## Finding the strain along [001] under uniaxial stress that gives Ag2GeO2 (C2/c) a chosen minimum direct gap

My aim was to find the strain along [001] under uniaxial stress for which the minimum direct gap of Ag2GeO2 (C2/c) comes to 1.54 eV with an accuracy of 0.01 eV. I did this with PBEsol in Quantum ESPRESSO. I could only run the calculations at 0, +1, +2 and +3 %.

My first run, at 0 %, gave 1.40 eV.
Since I had started at one end of the range and the result was too low, I could only move in one direction. I chose +1 % next, and it gave 1.46 eV.
I drew a straight line through my last two results, which crosses the target near +2.3 %. The nearest setting available was +2 %, giving 1.52 eV.
That step was in the right direction, though not large enough, so I kept going to +3 %. There I got 1.58 eV.
Neither +2 % nor +3 % gives a result within the tolerance of the target, although the target of 1.54 eV lies between their results and the two settings are neighbours. The best I could get was 1.52 eV with +2 %. A straight line between the two results reaches the target at roughly +2.3 %.